The task is to identify which of 12 films that contain copper has a band gap of 0.99 eV, within 0.06 eV. The band gap is calculated for one candidate at a time with r2SCAN+D3(BJ)-ATM in the unnamed code.

The following table summarises the mean nearest-neighbour distance of the candidates, taken from earlier calculations.

```
candidate          crystal structure    film  mean nearest-neighbour distance (Å)
Sr2ZnCu2S2O2(100)             I4/mmm   7.9 Å                                 2.23
AlCu8(110)                    I4/mmm  10.8 Å                                 2.50
ScIn2Cu3O6(010)                 C2/m   4.9 Å                                 1.87
GaCuS2(100)                   Pmn2_1   3.8 Å                                 2.19
CuPd3Sn4(10-10)                P-3m1   3.6 Å                                 2.56
Cu2Ag3(101)                   P4/nmm  11.2 Å                                 2.63
CuBSe2(110)                    I-42d   7.4 Å                                 2.10
Al2Cu(010)                      Cmcm   5.8 Å                                 2.60
SrCu2S2(101)                  I4/mmm  10.7 Å                                 2.44
Cu2GeS3(010)                      Cc  17.0 Å                                 2.23
ThCu2Si2(100)                 I4/mmm   6.1 Å                                 2.50
AlCuSe2(110)                   I-42d  10.0 Å                                 2.36
```

The selection relies on a trend seen in earlier results for films that contain copper: those with a larger mean nearest-neighbour distance mostly have a smaller band gap. Starting with AlCuSe2(110), the calculation yields a band gap of 1.48 eV. The result lies above the target, so CuPd3Sn4(10-10) is taken next because of its larger mean nearest-neighbour distance of 2.56 Å. It gives 0.00 eV. A linear estimate from the last two results places the target near a mean nearest-neighbour distance of 2.43 Å. The closest remaining candidate is SrCu2S2(101), at 2.44 Å. Its result is 1.03 eV. The search is therefore complete, with this crystal as the result after three runs.